The task is to find, among 11 crystals of space group P3m1, a crystal with a band gap of 1.51 eV, within 0.07 eV. We calculate the band gap for one candidate after another, with HSE06+D3(BJ) in VASP. The crystal structures were not relaxed with the same method. That step had already been done with PBE. For every candidate the mean atomic mass is known in advance, as listed below.

```
candidate  mean atomic mass (u)
GaInBi2                   150.6
MgSiN2                     20.1
Hg6Se5S                   135.9
GaIn2AsP2                  72.7
GaInAs2                    83.6
AlIn5Sb6                  111.0
Si2SnC3                    35.2
Cd2SeS                     84.0
GaInSb2                   107.0
Al2GaSb3                   81.5
InCuSe2                    84.1
```

To choose among the candidates, we use a trend seen in earlier results for crystals of space group P3m1: those with a higher mean atomic mass mostly show a smaller band gap.

We begin with MgSiN2, which gives 2.74 eV. We are above the target, and a crystal with a higher mean atomic mass comes next: GaIn2AsP2, at 72.7 u. Its result is 1.00 eV. That lies below the target, so we look for a lower mean atomic mass. The choice is Si2SnC3, whose mean atomic mass is 35.2 u, and the result is 1.51 eV. Since this falls within the tolerance, this crystal is the answer, found after three runs.